Identification of a crystal with a given formation energy among crystals of space group P3m1 that contain selenium

It was to be determined which of 11 crystals of space group P3m1 that contain selenium has a formation energy of -0.9915 eV/atom within 0.0400 eV/atom. Candidates were calculated one after the other using MACE at the MACE-MPA-0+D3(BJ) level.

From earlier calculations, the following values of volume per atom are available for the candidates.

| candidate | volume per atom (Å³) |
|---|---|
| Hf5SeS9 | 21.80 |
| In8TeSe4S3 | 29.66 |
| Hf2TiSe3S3 | 21.77 |
| Mg3Cd3Se5S | 26.90 |
| Al4In4Te2Se3S3 | 27.58 |
| Al4TeSe2S | 25.21 |
| Ga8Te2Se3S3 | 24.95 |
| Hf3PtSe5S3 | 22.47 |
| Al8Te3Se3S2 | 26.04 |
| MgZnSe2 | 24.46 |
| Mg2TeSe | 29.48 |

Since, for crystals of space group P3m1 that contain selenium, a larger volume per atom has mostly been accompanied by a higher formation energy in earlier results, candidates are chosen with this in view. The search was started with Ga8Te2Se3S3. Its formation energy was found to be -0.5442 eV/atom. Since the last result was too high, a candidate with a smaller volume per atom was taken. For Hf5SeS9 (21.80 Å³), -1.6689 eV/atom was obtained. A linear estimate from the last two results placed the target at a volume per atom of about 23.70 Å³. The nearest candidate left was MgZnSe2 (24.46 Å³), which gave -0.9553 eV/atom. The target of -0.9915 eV/atom is thus met within the tolerance, and the search is concluded after three runs.